For NiRuSi4 (R-3m), we look for the pressure at which the density comes to 5.756 g/cm³, allowing 0.020 g/cm³ either way. We use PBEsol in VASP for each calculation. Only the settings 0, 3, 6 and 12 GPa can be used for the runs, so we have to pick from this list.

Our first run is at 3 GPa. It gives 5.512 g/cm³.

The current result is too low. We can use what we know, namely that pressure raises the density, to pick 6 GPa as the next setting. It gives 5.601 g/cm³.

The linear estimate from the last two runs is about 11.2 GPa. The closest setting we can use is 12 GPa, which gives 5.767 g/cm³.

That is close enough to the target of 5.756 g/cm³, so the search stops here after three runs.